How the strain along [0001] under uniaxial stress sets the density of B2O3 (P3_121)

Our target is a density of 2.567 g/cm³ for B2O3 (P3_121), within 0.007 g/cm³, and the setting to vary is the strain along [0001] under uniaxial stress. Each run is an r2SCAN calculation in VASP 6.6.1. Any answer has to come from a short list, since runs are available at -3, -1.5, 0, +1.5 and +3 % and nowhere in between.

The opening run is made at 0 % and returns 2.537 g/cm³. Because stretching a crystal usually lowers its density, a value that is too low points towards -3 %. Running that setting yields 2.606 g/cm³.

A straight line through the last two runs reaches the target at about -1.3 %. The nearest available setting is -1.5 %, which gives 2.571 g/cm³. Close enough to the target of 2.567 g/cm³, that result ends the search.

The table below lists every calculation described above, in the order in which it was carried out.

```
strain (%)  density (g/cm³)
0                     2.537
-3                    2.606
-1.5                  2.571
```